**Density among crystals that contain gold**

The candidates are 12 crystals that contain gold. The goal is a density of 18.238 g/cm³, within 0.400 g/cm³. We calculate the density of one candidate after another, with RPBE in GPAW 26.7.0.

Known values of the mean atomic mass for all candidates:

| candidate | structure | mean atomic mass (u) |
|---|---|---|
| AgAu2Sn | F-43m | 155.1 |
| InAuPd3Sn | P3m1 | 125.0 |
| AuPd3 | Cu3Au type | 129.1 |
| Al6CoAu | P-6m2 | 52.2 |
| InAg2Au | P3m1 | 131.9 |
| AuW | CsCl type | 190.4 |
| AuW3 | Fm-3m | 187.1 |
| SrAuAs | P6_3/mmc | 119.8 |
| Al2Au | antifluorite | 83.6 |
| ScAuSn | half-Heusler | 120.2 |
| CuAgAu2Sn2 | Cmcm | 133.8 |
| AuPd3SnBi | P3m1 | 140.7 |

For crystals that contain gold, those with a higher mean atomic mass mostly have a higher density. This guides the choice.

Al6CoAu is calculated first. Its density is 5.298 g/cm³. This is too low, so we need a higher mean atomic mass. AuW3 has 187.1 u. Its result is 18.456 g/cm³. So this is the crystal we wanted. It meets 18.238 g/cm³.